Here the question is which of 9 crystals of space group R3m reaches a minimum direct gap of 0.434 eV, within 0.100 eV. The candidates are calculated with PBE+D4 in VASP, one at a time.

The mean atomic mass is already known for every candidate and is listed in the table below.

```
candidate  mean atomic mass (u)
MgCdS2                     50.2
GaInSe2                    85.6
Al2AsP                     40.0
GaInS2                     62.2
ZnCdSe2                    83.9
GaSe                       74.3
MgAlInO4                   32.9
SiC                        20.0
GaInSe3                    84.3
```

The choice is guided by earlier results for crystals of space group R3m. In these, a higher mean atomic mass mostly comes with a smaller minimum direct gap.

1. Our first choice is GaSe, and its minimum direct gap turns out to be 0.769 eV.
2. This is above the target. A higher mean atomic mass should help. GaInSe3 has a mean atomic mass of 84.3 u, and its result is 0.412 eV.

With this result the search ends: this crystal is the one that was looked for.